The search covers 9 crystals that contain molybdenum and looks for a volume per atom of 11.52 Å³, allowing 0.20 Å³. Candidates are calculated singly with PBEsol, using GPAW 26.7.0. The table below gives the mean atomic mass of each candidate, which is available before the search begins.

| candidate | mean atomic mass (u) |
|---|---|
| TiTaMo2 (P4mm) | 105.2 |
| NiMo (WC type) | 77.3 |
| TaW4Mo3 (Pm) | 150.5 |
| VMo2N3 (P6_3/mmc) | 47.5 |
| TiMoSi4 (F222) | 42.7 |
| TiMoGe4 (P2/c) | 72.4 |
| WMoSi2C4 (P3m1) | 48.0 |
| PtMoGe (I4mm) | 121.2 |
| W2Mo4Si3C3 (P321) | 72.6 |

The choice is guided by earlier results for crystals that contain molybdenum, where the volume per atom is mostly larger when the mean atomic mass is higher.

The first calculation, for W2Mo4Si3C3, yields 12.33 Å³. This is too high, so the next candidate should have a lower mean atomic mass. The choice is VMo2N3, whose mean atomic mass is 47.5 u, and it gives 9.34 Å³. Drawing a straight line through the two most recent results places the target near a mean atomic mass of 65.8 u. The nearest remaining crystal is TiMoGe4, at 72.4 u, which yields 15.22 Å³. A linear estimate based on the last two results points to a mean atomic mass of about 56.7 u, so WMoSi2C4, whose mean atomic mass of 48.0 u is nearest among those left, is calculated next. It gives 11.40 Å³. With this value the crystal meets the requirement, and no further candidates need to be calculated.